Task: find the share of Ta replaced by V at which Ta2NbN3 (P-62m) has a lattice parameter c of 5.7166 Å ± 0.0060 Å, using PBE in SIESTA. Calculations are limited to the settings 0, 25, 50, 75 and 100 %.

Starting point: 25 %, giving 5.8138 Å. That is too high, and one run does not show which way to go, so a second run follows at 75 %: 5.7009 Å.

The target falls between the values at 25 % and 75 %. The run at 50 %, between the two, gives 5.7305 Å. The target 5.7166 Å is bracketed by the neighbouring settings 50 % and 75 %, but neither result is close enough, so the search stops without a hit. 50 % is closest at 5.7305 Å. Interpolating linearly yields about 62 %.